**Strain along [0001] under uniaxial stress needed to reach a target uniaxial stress in SnGeSiC (R3m)**

For SnGeSiC (R3m), the question is which strain along [0001] under uniaxial stress gives a uniaxial stress of −3.13 GPa, within 0.30 GPa. Calculations with MACE-MPA-0, run in MACE, are used to answer it. Calculations are available only at the following settings: -2, -1, +1 and +2 %.

The first run, at −1 %, gives −1.45 GPa. The value so far is too high. Since more stretching needs more tensile stress, the next setting to try is −2 %, which gives −2.94 GPa. This is close enough to −3.13 GPa to stop, after two runs in total.